**Searching among crystals that contain sulfur for a crystal with a prescribed isotopically pure lattice thermal conductivity at 300 K**

The task is to identify, among 8 crystals that contain sulfur, a crystal whose isotopically pure lattice thermal conductivity at 300 K equals 26.7 W/(m K) within 1.0 W/(m K). Calculations are performed with PET-OMAD-S+D3(BJ) in UPET 0.3.1 for one candidate at a time.

Values of the Debye temperature from earlier calculations are available for all candidates and are listed below.

| candidate | structure | elastic Debye temperature (K) |
|---|---|---|
| SrS | rock salt | 335 |
| ZnBeS2 | Pmc2_1 | 468 |
| MgZnHgS3 | P3m1 | 237 |
| Be2SeS | I-42d | 543 |
| Cd5Te2Se2S | R3m | 167 |
| Mg2Cd2TeS3 | R3m | 219 |
| MgZn5S6 | Pmm2 | 339 |
| Zn5Te2Se2S | R3m | 254 |

In earlier results for crystals that contain sulfur, those with a higher Debye temperature have mostly shown a higher isotopically pure lattice thermal conductivity at 300 K too, and the selection of candidates relies on this.

We begin with Mg2Cd2TeS3, and the calculation gives 3.1 W/(m K).

This is too low, so the next candidate should have a higher Debye temperature. We choose SrS, whose Debye temperature is 335 K, and obtain 13.2 W/(m K).

By a straight line through the last two results, the target lies near a Debye temperature of 490 K. ZnBeS2 comes closest among the rest (468 K) and gives 27.3 W/(m K).

Since the value falls inside the tolerance, the search ends here with this crystal as the one sought.